The task is to find the pressure at which the minimum direct gap of AgCNO (Cmcm) reaches 1.890 eV, within 0.020 eV. Calculations with PBEsol+D3 in SIESTA 5.4.2 answer it. The geometries were not relaxed in these runs. They had been relaxed with r2SCAN+D3(BJ) before. The search is limited to 0, 2, 4, 6 and 8 GPa. Runs cannot be made at any other setting.

At 0 GPa, the first calculation gives 2.158 eV. No setting lies past the one used first. That first value was too high. The search can therefore move in one direction only. It moves to 4 GPa, which gives 1.950 eV.

The last two runs suggest, on a straight line, a setting of about 5.2 GPa. The nearest available one is 6 GPa. At 6 GPa, the value is 1.892 eV. The run at 6 GPa gives 1.892 eV. That meets the target of 1.890 eV. The search took three runs.

Below is the full list of runs. The rows follow the order of the calculations.

| pressure (GPa) | minimum direct gap (eV) |
|---|---|
| 0 | 2.158 |
| 4 | 1.950 |
| 6 | 1.892 |